At which biaxial strain in the (0001) plane would the effective hole mass of WMoSe2S2 (P3m1) come to 0.724 mₑ, within 0.007 mₑ? We answered this with optB86b-vdW runs in VASP. The structures had been relaxed beforehand with PBE+D3(BJ). The search was limited to the settings for which runs were possible, namely -0.75, 0, +0.75 and +1.5 %.

The search began at 0 %, with a result of 0.809 mₑ. As the value was too high and the direction unclear, we made a second run at +1.5 %. The result was 0.723 mₑ. That result lay close enough to the target of 0.724 mₑ, so no further runs were made.